We have been determining, by calculation with r2SCAN in GPAW 26.7.0, which strain along [110] under uniaxial stress gives LuGa5Co (P4/mmm) a density of 8.46 g/cm³ to within 0.01 g/cm³. The calculations could only be carried out at -1.6, -0.8, 0, +0.8 and +1.6 %, so the answer has to be read from these settings.

The search opened with a run at -1.6 %, which gave 8.52 g/cm³.

Since stretching a crystal usually lowers its density, and the value found so far was too high, the search shifted to -0.8 %, where the result was 8.48 g/cm³.

Since the previous step moved the right way without reaching the target, the next run was placed further on, at +0.8 %, giving 8.42 g/cm³.

The last two runs, joined by a straight line, point to about -0.27 %. At 0 %, the nearest setting we could use, the calculation gave 8.45 g/cm³.

Since this is within the tolerance, the search was complete.

All of the runs described above appear in the next table, listed in the sequence in which they were made.

\begin{tabular}{lr}
\hline
strain (\%) & density (g/cm³) \\
\hline
-1.6 & 8.52 \\
-0.8 & 8.48 \\
0.8 & 8.42 \\
0 & 8.45 \\
\hline
\end{tabular}